### Sr3SbAs (Pm-3m): reaching a target mean nearest-neighbour distance by varying the pressure

We want to find the pressure at which the mean nearest-neighbour distance of Sr3SbAs (Pm-3m) reaches 3.104 Å, within 0.003 Å. To answer this, we run PBEsol calculations in GPAW. For this question, results are available only for 0, 0.5, 1, 1.5 and 2 GPa.

Our starting point is 2 GPa. There the result is 3.064 Å. We know that pressure usually brings the atoms closer together. With the current value too low, this points to 1 GPa as the next setting, and the run there gives 3.091 Å.

Fitting a straight line to the last two points, we expect the target at roughly 0.52 GPa. The closest available choice, 0.5 GPa, yields 3.106 Å. The result is within the tolerance of the target value, so no further runs are needed. In total the search took three runs.